# The density of Al2Se3 (R3) as the biaxial strain in the (0001) plane is varied

We want to know the biaxial strain in the (0001) plane for which the density of Al2Se3 (R3) comes to 3.927 g/cm³ within 0.007 g/cm³. Calculations with PBEsol, carried out in VASP, will tell us. Only 0, +0.75, +1.5 and +2.25 % are available as settings for the runs, and any answer must be chosen from among them.

At 0 %, where we start, the calculation gives 3.970 g/cm³.

Our current result is too high, and we know that stretching a crystal usually lowers its density. This tells us which side of the range to search, and the next run, with +1.5 %, gives 3.882 g/cm³.

Fitting a straight line through the last two runs, we expect the target at about +0.73 %, so the next run is at +0.75 %, the nearest possible setting. It gives 3.926 g/cm³.

This result is within the tolerance, which completes the search.